### Finding the share of Y replaced by Sc at which YCu (CsCl type) has the desired mean nearest-neighbour distance

At what share of Y replaced by Sc does the mean nearest-neighbour distance of YCu (CsCl type) reach 2.879 Å, within 0.009 Å? This is determined by calculations with PET-OMAD-S in UPET 0.3.1. The available settings are limited to 0, 25, 50, 75 and 100 %, and no runs can be made at other values.

The first run, at 25 %, gives 2.922 Å. Since the result lies above the target and the direction is not yet known, a second run is made at 0 %, giving 2.965 Å.

The last two runs, joined by a straight line, point to about 50 %. At 50 %, the nearest setting available, the result is 2.876 Å. This agrees with the target of 2.879 Å within the tolerance. The search stops.